Matching the Fermi velocity of AuSn (NiAs type) to a goal through the pressure

At what pressure does the Fermi velocity of AuSn (NiAs type) come to 11.303 ×10⁵ m/s, within 0.004 ×10⁵ m/s? Calculations with PBE in ABINIT answer this. The available settings are limited to 0, 0.5, 1, 1.5 and 2 GPa.

The first run, at 0 GPa, gives 11.256 ×10⁵ m/s. The first run already used a setting at one end of the range, and its result came out too low. That leaves only the settings on one side, so the next run uses 0.5 GPa, which gives 11.282 ×10⁵ m/s. The last two runs, joined by a straight line, put the target at roughly 0.90 GPa. At 1 GPa, the closest setting to that, the result is 11.306 ×10⁵ m/s. This lies within the tolerance around the target of 11.303 ×10⁵ m/s, and the search stops after three runs.